## Steering Ti4Co7Ge6 (Im-3m) towards a target mean nearest-neighbour distance through the pressure

Our target is a mean nearest-neighbour distance of 2.4289 Å for Ti4Co7Ge6 (Im-3m), within 0.0010 Å, and the setting to vary is the pressure. Each run is an r2SCAN calculation in the unnamed code. The choice is limited, as the calculations can be carried out only at 0, 1.5, 3, 4.5 and 6 GPa.

A first calculation at 0 GPa comes out at 2.4423 Å. So far the value is too high. Since pressure usually brings the atoms closer together, the next setting to try is 1.5 GPa, which gives 2.4366 Å. The linear estimate from the two latest runs is about 3.5 GPa. Running at 3 GPa, the nearest possible setting, gives 2.4312 Å. That moved in the right direction but fell short, so we go further, to 4.5 GPa, and get 2.4259 Å. No available setting hits the target. The neighbouring settings 3 GPa and 4.5 GPa bracket 2.4289 Å, yet both miss it by more than the tolerance allows. The nearest result comes from 3 GPa, with 2.4312 Å. Interpolating linearly between them puts the target at roughly 3.7 GPa.